# Adjustment of the share of Te replaced by Se to reach a chosen mean nearest-neighbour distance for InBi2SbTe6 (Cm)

The aim here is to find the share of Te replaced by Se at which InBi2SbTe6 (Cm) has a mean nearest-neighbour distance of 2.7950 Å, within 0.0090 Å, using PBE+D3(BJ) calculations in VASP 6.6.1. Calculations can be carried out only at 0, 33.3, 50, 83.3 and 100 %, so any answer is restricted to these settings.

A first calculation at 83.3 % returns 2.8148 Å. The value is above the target. With only one point, the direction is not yet known, so the next run is at 100 %, giving 2.7930 Å. The run at 100 % gives 2.7930 Å, which is close enough to 2.7950 Å. In total, two runs were needed. An interpolation between the runs puts the exact target of 2.7950 Å at roughly 98.5 %.